Which of these 8 crystals that contain titanium has an effective hole mass of 0.900 mₑ, within 0.040 mₑ? We find out by calculating effective hole mass for one candidate after another with PBEsol in GPAW 26.7.0. The structures themselves were relaxed beforehand with r2SCAN. Here is the band gap of each candidate, from earlier calculations:

```
candidate	band gap (eV)
TiRhAs (half-Heusler)	0.82
TiCdCu2Se4 (I-42m)	0.42
Ti2SnPb3O9 (Cm)	2.22
ZrTiSnPb3O9 (Cm)	2.48
TiSiO4 (P-3m1)	3.28
Ti5SiN8 (F-43m)	0.36
TiSi2O6 (C2)	4.14
SrTiAl2O6 (P4/mmm)	0.38
```

For crystals that contain titanium, a larger band gap has mostly gone with a larger effective hole mass in earlier results, so that's a useful guide here. We begin with TiRhAs and get an effective hole mass of 0.603 mₑ. This is too low. A crystal with a larger band gap is next. This is Ti2SnPb3O9, with a band gap of 2.22 eV. It gives 0.627 mₑ. Since the result is below the target, we pick ZrTiSnPb3O9 with its larger band gap of 2.48 eV. That gives 0.698 mₑ. Fitting a straight line through the last two results, we'd want a band gap of roughly 3.22 eV. TiSiO4 comes closest among the rest at 3.28 eV. It gives 1.127 mₑ. So here's where we ended up after four runs. Going by the results and the rule we searched with, the crystal we want should have a band gap between 2.48 eV and 3.28 eV. None of the candidates we haven't tried falls in that window, though. The closest we got was ZrTiSnPb3O9, at 0.698 mₑ.